Locating the biaxial strain in its plane at which MoTeSe (single layer) attains a target mean nearest-neighbour distance

For MoTeSe (single layer), we seek the biaxial strain in its plane that yields a mean nearest-neighbour distance of 2.618 Å to within 0.001 Å, by means of PET-MAD-S 1.6 calculations in UPET. No settings other than 0, +0.5, +1 and +1.5 % were included in the calculations.

The search begins at 0 %, where the value is 2.606 Å.

The result to date is too low. It is established that stretching a crystal usually moves its atoms apart, so the search continues with +0.5 %, for which a value of 2.610 Å is obtained.

A straight line through the last two runs reaches the target at approximately +1.50 %. The nearest available setting, +1.5 %, gives 2.618 Å.

The result agrees with 2.618 Å to within the tolerance, so the search ends here, after three runs in total.